### Target density among crystals that contain selenium

Goal: a density of 7.61 g/cm³, within 0.10 g/cm³, among 9 crystals that contain selenium. One candidate per run, calculated with PBE in VASP 6.6.1. Each candidate is listed with its known mean atomic mass:

\begin{tabular}{lr}
\hline
candidate & mean atomic mass (u) \\
\hline
SiSe3 (Cu3Au type) & 66.2 \\
Sc2As3Se3 (P4/mmm) & 68.9 \\
GeSn3Se (P4mm) & 101.5 \\
WSbSe3 (cubic perovskite) & 108.5 \\
Nb2PdSe5 (P31m) & 85.9 \\
GaBiSe3 (P-6m2) & 103.1 \\
PbSe (P6\_3mc) & 143.1 \\
Hf2SeS3 (P-4m2) & 88.7 \\
Pb3Se (Cu3Au type) & 175.1 \\
\hline
\end{tabular}

Within crystals that contain selenium, candidates with a higher mean atomic mass have mostly shown a higher density in earlier results, which directs the selection.

Starting with Sc2As3Se3, the result is 3.40 g/cm³.

This is too low, so the next candidate has a higher mean atomic mass: PbSe, with 143.1 u. It gives 7.60 g/cm³.

This is the crystal being looked for. The search ends after two runs.